Problem: at which pressure does the longitudinal speed of sound of BaS (rock salt) reach 4.45 km/s, within 0.01 km/s? We answer this with PBEsol calculations in Quantum ESPRESSO. Calculations are available only at the following settings: 0, 0.5, 1 and 1.5 GPa.

To start, we try 1 GPa, which gives 4.40 km/s. Because the result is too low and one run gives no direction, we add a run at 0.5 GPa, which yields 4.35 km/s. Next, a straight line through the two latest points suggests about 1.50 GPa. The nearest available choice, 1.5 GPa, yields 4.44 km/s. Here the result meets the target within the tolerance, and the search is complete after three runs.